Which of the point defects in crystals that contain selenium has the defect formation energy we need

Out of 10 point defects in crystals that contain selenium, we want the one with a defect formation energy of 3.2 eV within 0.1 eV. The defect formation energy comes from r2SCAN+D3(BJ) calculations in GPAW, done candidate by candidate. Before starting, it helps to have the outward shift of the neighbours of each candidate at hand. These values come from earlier calculations:

```
candidate  crystal structure                                            defect  mean outward shift of neighbours (Å)
HfPtSe2S2                 Pm               Pt-on-Hf antisite, cell of 24 atoms                                −0.134
SnSeS                 P6_3mc                S-on-Sn antisite, cell of 24 atoms                                −0.066
WMoSe2S2                P3m1         S vacancy (site 4 of 4), cell of 35 atoms                                −0.040
W2Se3S                  C2/m        Se vacancy (site 3 of 3), cell of 23 atoms                                −0.069
TaWSe2S2               P-6m2                      Se vacancy, cell of 23 atoms                                −0.076
In4Se3S                 P3m1        Se vacancy (site 1 of 3), cell of 31 atoms                                −0.257
HfSnSe4                P-3m1       Se vacancy (next to 3 Hf), cell of 23 atoms                                 0.073
HfSeS                     Cm        Se vacancy (site 3 of 3), cell of 26 atoms                                 0.306
Sn4Se7S                   Pm  S-on-Sn antisite (site 3 of 4), cell of 24 atoms                                −0.061
HfSnSeS3                P3m1                S-on-Sn antisite, cell of 24 atoms                                −0.011
```

A useful guide for point defects in crystals that contain selenium: in earlier results, a larger outward shift of the neighbours mostly came with a higher defect formation energy. We choose candidates with this in mind.

For the S-on-Sn antisite in SnSeS, the first candidate, the defect formation energy is 2.9 eV. That is too low, so next we take a crystal with a larger outward shift of the neighbours: the S-on-Sn antisite in HfSnSeS3, whose outward shift of the neighbours is −0.011 Å. It gives 3.3 eV. The result lies within the tolerance, so this crystal is the one we wanted.